**Selecting one of the crystals of space group Imm2 that contain sulfur by its band gap**

Calculations with WC in GPAW were made one candidate at a time to find which of 10 crystals of space group Imm2 that contain sulfur had a band gap of 1.8 eV, with a tolerance of 0.1 eV. Before these calculations, the structures had been relaxed with a different method, r2SCAN. Before the search, the mean atomic mass of every candidate was available. These values are listed in the table that follows.

```json
[
  {"candidate": "Cd3TeSeS", "mean atomic mass (u)": 96},
  {"candidate": "ScGeBiTe2S2", "mean atomic mass (u)": 92},
  {"candidate": "GeBi2Te2S2", "mean atomic mass (u)": 116},
  {"candidate": "GaBiTeS2", "mean atomic mass (u)": 94},
  {"candidate": "In2Se2S", "mean atomic mass (u)": 84},
  {"candidate": "GaSbTeS2", "mean atomic mass (u)": 77},
  {"candidate": "Ga2Se2S", "mean atomic mass (u)": 66},
  {"candidate": "Sc2GeTe2S2", "mean atomic mass (u)": 69},
  {"candidate": "Al2Se2S", "mean atomic mass (u)": 49},
  {"candidate": "MgAl2In2CdS8", "mean atomic mass (u)": 48}
]
```

The selection was guided by earlier results for crystals of space group Imm2 that contain sulfur, in which the band gap was mostly smaller where the mean atomic mass was higher. The first crystal calculated was Sc2GeTe2S2. Its band gap came out at 0.0 eV. Since the result was too low, the search moved to MgAl2In2CdS8, a crystal with a lower mean atomic mass of 48 u. Its value was 1.8 eV. With this, the crystal in question had been found, and the search concluded.